For TiO2 (I4_1/amd), the biaxial strain in the (001) plane is varied until the volume per atom lies within 0.01 Å³ of 11.30 Å³. The volume per atom at each setting is calculated with PBEsol in VASP 6.6.1. Runs are available only at -2, -1, 0, +1 and +2 %.

At 0 %, the starting point, the result is 11.35 Å³. The current value is too high, and stretching a crystal usually gives it more volume. This points to -1 % as the next setting. It gives 11.30 Å³. This is within the tolerance, and the search ends.